Finding the strain along [100] under uniaxial stress that gives AlGa2As3 (I-4m2) a chosen basal-plane lattice thermal conductivity at 300 K

At which strain along [100] under uniaxial stress does the basal-plane lattice thermal conductivity at 300 K of AlGa2As3 (I-4m2) come to 31.3 W/(m K), within 0.1 W/(m K)? The following runs with PBEsol in GPAW settle this. In this workflow the setting can take the values 0, +0.75, +1.5 and +2.25 % and nothing in between.

The search begins with a run at 0 %, which gives 32.9 W/(m K).
With the first result too high and the first setting already at the edge of the range, there is only one direction left to search. Running +0.75 % next gives 32.2 W/(m K).
A linear estimate based on the last two runs points to about +1.71 %. At +1.5 %, the closest setting available, we obtain 31.7 W/(m K).
Fitting a straight line to the last two runs places the target at about +2.10 %. We take +2.25 %, the nearest available setting, which yields 31.3 W/(m K).
That is close enough to 31.3 W/(m K) to fall within the tolerance, and the search stops after four runs.